**Choosing one of the crystals with the fluorite structure by its density of states near the Fermi level**

I tried to identify which of 8 crystals with the fluorite structure has a density of states near the Fermi level matching 0.567 states/eV per atom within 0.070 states/eV per atom. For this I ran rev-vdW-DF2 calculations in CP2K 2026.2, one candidate at a time. The table below lists the volume per atom of each candidate, taken from earlier calculations.

\begin{tabular}{lr}
\hline
candidate & volume per atom (Å³) \\
\hline
ScH2 & 8.957 \\
WO2 & 9.844 \\
PtGe2 & 19.043 \\
ScBr2 & 25.664 \\
ScCl2 & 21.126 \\
LuH2 & 10.261 \\
ScI2 & 32.967 \\
SnO2 & 11.658 \\
\hline
\end{tabular}

Since earlier results for crystals with the fluorite structure show that a larger volume per atom mostly means a higher density of states near the Fermi level, I used the volume per atom to decide where to look next. The search started with LuH2, whose density of states near the Fermi level turned out to be 0.194 states/eV per atom. To bring the result up, I went to SnO2, which has a larger volume per atom (11.658 Å³). Its result was 0.196 states/eV per atom. Because the result was too low, I looked for a larger volume per atom and chose PtGe2 at 19.043 Å³. I got 0.435 states/eV per atom. A linear estimate from the last two results pointed to a volume per atom of about 23.122 Å³. I picked ScCl2, with 21.126 Å³, as the closest remaining crystal and obtained 1.872 states/eV per atom. In the end, the search gave no crystal in the range I needed. My results and the search rule placed the wanted volume per atom between 19.043 Å³ and 21.126 Å³, and none of the candidates still open to me has a value there. The nearest result I obtained belongs to PtGe2, with 0.435 states/eV per atom.